At which pressure does the density of states near the Fermi level of Ta (bcc) reach 1.259 states/eV per atom, within 0.010 states/eV per atom? Calculations with PBEsol in Elk 10.4.9 answer this. Structure relaxation was done with PBE prior to the calculations listed here. The data set covers 0, 5, 10 and 20 GPa and no other settings.

First run: at 0 GPa, 1.352 states/eV per atom.
At the end setting of the first run, the value was too high. So the search can only move one way. 10 GPa comes next, with a result of 1.286 states/eV per atom.
This is closer, but not close enough. We go further, to 20 GPa. The result is 1.234 states/eV per atom.
The search ends without a match. The target, 1.259 states/eV per atom, falls between the results for 10 GPa and 20 GPa. These are neighbouring settings, but neither is close enough. 20 GPa comes closest, at 1.234 states/eV per atom. Linear interpolation puts the target near 15.2 GPa.